# Adjusting biaxial strain in the (010) plane to set the volume per atom of InAg2Sn (Cmmm)

This search determines the biaxial strain in the (010) plane that brings the volume per atom of InAg2Sn (Cmmm) to 21.15 Å³, within 0.04 Å³. Calculations use PET-MAD-S 1.6 and are performed in UPET 0.3.1. Runs are available only at the following settings: -2, -1, 0, +1 and +2 %.

Starting at 0 %, the result is 20.94 Å³.

Because stretching a crystal usually gives it more volume, and the value obtained so far is too low, the search moves to +1 %. This run gives 21.14 Å³. This value lies within the tolerance around the target of 21.15 Å³, so the search stops here.